The aim is to find which of 11 films with (100) faces that contain sulfur has a surface energy of 0.296 J/m², to within 0.009 J/m². The surface energy is calculated with PET-OMAD-S in UPET, one candidate at a time.

For each candidate, the mean nearest-neighbour distance is already known from previous calculations and is tabulated below.

| candidate | crystal structure | film | mean nearest-neighbour distance (Å) |
|---|---|---|---|
| ZnCu2PbS4(100) | I-4 | 5.5 Å | 2.27 |
| Pb5TeSe2S2(100) | I4mm | 8.6 Å | 2.83 |
| InBiS2(100) | P2_1/m | 12.5 Å | 2.60 |
| Cd2HgSe2S(100) | Imm2 | 8.5 Å | 2.54 |
| ZnCd4Se3S2(100) | Imm2 | 4.2 Å | 2.42 |
| ZnCd4Se2S3(100) | Imm2 | 4.1 Å | 2.40 |
| Cd2SeS(100) | Pmn2_1 | 8.3 Å | 2.50 |
| CoMo2S4(100) | C2/m | 5.6 Å | 2.19 |
| KAgSb2S4(100) | C2 | 6.8 Å | 2.52 |
| Cd5TeSe2S2(100) | Imm2 | 4.3 Å | 2.52 |
| Li2Bi2Se3S(100) | Imm2 | 14.0 Å | 2.71 |

For films with (100) faces that contain sulfur, previous results indicate that the mean nearest-neighbour distance and the surface energy tend to move in opposite directions, a larger mean nearest-neighbour distance mostly accompanying a lower surface energy. The next candidate is chosen with this in mind.

Beginning with Li2Bi2Se3S(100), the result is 0.269 J/m². That falls short, so the next candidate is InBiS2(100), with a smaller mean nearest-neighbour distance of 2.60 Å. The calculation gives 0.215 J/m². The value for InBiS2(100) departs from the target, contrary to expectation from its mean nearest-neighbour distance. Other factors play a part, and the search proceeds. Since the result falls short of the target, Cd2HgSe2S(100) is chosen next for its smaller mean nearest-neighbour distance of 2.54 Å. Its value is 0.295 J/m². This crystal matches the target within the tolerance and is the one sought.